The task is to find which of 13 films that contain indium has an electron affinity of 3.87 eV, within 0.07 eV. The electron affinity is calculated for one candidate at a time with PBE in GPAW. The calculations used structures previously relaxed with PBEsol. The table below lists the band gap of each candidate, taken from earlier calculations.

| candidate | crystal structure | film | band gap (eV) |
|---|---|---|---|
| In2TeC(11-20) | R3m | 7.9 Å | 0.701 |
| InTlSe2(101) | I4/mcm | 5.2 Å | 1.431 |
| GaInSb2(11-20) | P3m1 | 4.5 Å | 1.343 |
| ScInN2(010) | – | 9 Å, Sc at the surface | 1.430 |
| InN(11-20) | wurtzite | 7.1 Å | 0.596 |
| GaInAsN(11-20) | P3m1 | 7.5 Å | 0.617 |
| NaInTe2(101) | I4/mcm | 5.4 Å | 1.248 |
| TaInO4(001) | – | 8 Å, O at the surface | 2.648 |
| Ga2InAsP2(010) | Imm2 | 18.0 Å | 0.625 |
| AlGa2In3P6(100) | C2 | 6.0 Å | 0.738 |
| In3SbAsP(010) | Imm2 | 10.9 Å | 0.540 |
| In2BAs3(11-20) | P3m1 | 8.0 Å | 0.665 |
| GaInAsP(010) | Pm | 18.3 Å | 1.025 |

For films that contain indium, earlier results indicate that the electron affinity is mostly smaller where the band gap is larger. This trend is used to select the next candidate.

AlGa2In3P6(100) is calculated first. Its electron affinity is 4.65 eV. The result is too high. The next candidate therefore has a larger band gap: InTlSe2(101), at 1.431 eV, which gives 3.22 eV. A linear estimate from the last two results puts the target near a band gap of 1.116 eV. The nearest remaining candidate is GaInAsP(010) (1.025 eV), which yields 3.90 eV. This meets the target within the tolerance, and the crystal sought is thus identified.